Which of 11 single layers has an electron affinity of 4.910 eV, within 0.100 eV? We calculate the electron affinity for one candidate at a time with MS2 in GPAW. Before these calculations, all structures had been relaxed with r2SCAN.

Earlier calculations provide the band gap for all candidates, as listed here.

| candidate | band gap (eV) |
|---|---|
| VSeS | 0.518 |
| ZnI2 | 2.311 |
| HfSnO3 | 3.639 |
| HfGeO3 | 3.005 |
| MgI2 | 4.233 |
| WSeS | 1.667 |
| HfSeS | 1.110 |
| ZnBr2 | 3.916 |
| ZnCoBr4 | 1.741 |
| CoI2 | 0.978 |
| WMoSe4 | 1.459 |

In earlier results for single layers, the band gap and the electron affinity mostly move in opposite directions. A larger band gap points to a smaller electron affinity. This guides the search.

First we calculate WMoSe4. The electron affinity is 3.946 eV.

Below the target, so we move to a smaller band gap. VSeS has 0.518 eV and gives 5.522 eV.

The last two results give a linear estimate: a band gap of about 0.883 eV. Of the candidates left, CoI2 is closest, at 0.978 eV. It gives 4.842 eV.

This is the one that was looked for. The search stops after three runs.